Among 9 crystals that contain zinc, the aim is one with a Young's modulus of 39 GPa, within 2 GPa. Candidates are calculated one after another with PET-OMAD-S in UPET. Below is the volume per atom of each candidate, taken from earlier calculations.

```
candidate    structure  volume per atom (Å³)
VZn3N3        P6_3/mmc                11.886
Zn3HgTe2S2        P3m1                24.840
Zn2CdO3          I-4m2                13.097
BaZnPdAs2         C2/m                21.562
NaZn3       Cu3Au type                16.753
MgZnCdTe3       P6_3mc                31.828
LiZnPTeSe3          P1                25.659
ZnCd2HgTe4       P-4m2                32.710
Zn4TeSe2S          I-4                22.836
```

For crystals that contain zinc, earlier results show a lower Young's modulus mostly in those with a larger volume per atom. The search follows this.

For Zn2CdO3, the first candidate, the result is 80 GPa. The value is too high, so a larger volume per atom is needed. Zn3HgTe2S2, at 24.840 Å³, gives 52 GPa. A linear estimate through the last two results puts the volume per atom at about 30.292 Å³. The nearest remaining crystal, MgZnCdTe3 at 31.828 Å³, gives 39 GPa. That meets the target of 39 GPa, and the search stops after three runs.